We searched for the biaxial strain in the (001) plane that brought the density of SnO2 (rutile) to 6.90 g/cm³, to within 0.02 g/cm³, using revTPSS calculations in VASP 6.6.1. Only a fixed set of settings was available for the simulations: -3, -2, -1 and 0 %.

At 0 %, the starting point, the result was 6.68 g/cm³. The value so far was too low. Since stretching a crystal usually lowers its density, the next run used −1 %, which gave 6.77 g/cm³. Drawing a straight line through the two latest results suggested about −2.4 %. The nearest setting, −2 %, gave 6.85 g/cm³. The last two runs, joined by a straight line, pointed to roughly −2.6 %. At −3 %, the closest setting on offer, the result was 6.93 g/cm³. The search ended without a match. Between −3 % and −2 %, adjacent in the list of settings, the result passed through 6.90 g/cm³, but neither run was close enough. The nearer result belonged to −3 %, at 6.93 g/cm³. Drawing a straight line between the two suggested the target would be reached at roughly −2.6 %.